Calculations with LDA, carried out in SIESTA 5.4.2, are used to find the pressure at which PbTiO3 (P4mm) has a lattice parameter c of 3.8165 Å, to within 0.0080 Å. At settings other than 0, 5, 10 and 15 GPa, no runs could be done.

The search begins at 0 GPa, where the result is 3.9851 Å. The current result is too high, and pressure usually shortens the lattice parameters. This fixes the side on which the next setting is chosen. At 5 GPa the calculation gives 3.9027 Å. A straight line fitted through the two latest points meets the target near 10.2 GPa. The closest setting available, 10 GPa, yields 3.8555 Å. A straight line through the last two runs reaches the target at about 14.1 GPa. The nearest available setting is 15 GPa, which gives 3.8219 Å. This lies within the tolerance, and the search ends after four runs.